**Finding the pressure that gives C4S3Cl4 (P-1) a target volume per atom**

The study seeks the pressure at which C4S3Cl4 (P-1) has a volume per atom of 22.5 Å³, within 0.2 Å³. We run HSE06+D3 in VASP 6.6.1 to find it. Runs are available at 0, 1, 2 and 3 GPa and at no other setting.

A first calculation at 3 GPa gives 18.2 Å³. With the value too low, the study turns to the side that the physics favours, because pressure lowers the volume per atom. It runs 2 GPa and obtains 19.1 Å³.

The change points the right way but falls short. We go on to 1 GPa and obtain 20.3 Å³. A straight line through the last two runs reaches the target at about -0.8 GPa. The nearest available setting, 0 GPa, gives 22.6 Å³. The result lies within the tolerance, which ends the search after four runs.